# Strain normal to the plane of AlIn3As4 (R3m) as a function of biaxial strain in the (0001) plane

At which biaxial strain in the (0001) plane does AlIn3As4 (R3m) attain a strain normal to the plane of 0.9 %, to within 0.1 %? This was determined from PBEsol calculations performed with SIESTA. Calculations are available only at the following settings: -1.5, -0.75, +0.75 and +1.5 %.

The first setting, -0.75 %, gives a value of 0.4 %. Because a crystal that is stretched in a plane usually gets thinner across it, a value that is too low indicates on which side the target lies. The next run was therefore made at -1.5 % and yielded 0.9 %. The result is within the tolerance, so no further runs were required.